For GeSn2Se6 (single layer), the share of Se replaced by Te is to be found at which the formation energy comes to -0.3061 eV/atom ± 0.0100 eV/atom. Each setting is calculated with r2SCAN in GPAW. The possible settings for a run are limited to 0, 16.7, 66.7, 83.3 and 100 %, so the answer has to be found among these values.

At 100 %, the starting point, the calculation gives -0.0146 eV/atom. The value obtained at the extreme setting used first is too high. This leaves only the settings on one side to be examined, beginning with 83.3 %, for which the calculation gives -0.0447 eV/atom. The value moved toward the target but did not reach it. Going further, to 66.7 %, gives -0.1076 eV/atom. From the last two results a linear estimate of 14 % follows. The nearest available setting to this is 16.7 %, which gives -0.2422 eV/atom. The last step went the right way but not far enough, so the next run is at 0 %, further on. It gives -0.3091 eV/atom. The result lies close enough to the target of -0.3061 eV/atom, and the search stops after five runs.

The following table gathers the runs described so far, listed in the sequence in which they were performed.

| share replaced (%) | formation energy (eV/atom) |
|---|---|
| 100 | -0.0146 |
| 83.3 | -0.0447 |
| 66.7 | -0.1076 |
| 16.7 | -0.2422 |
| 0 | -0.3091 |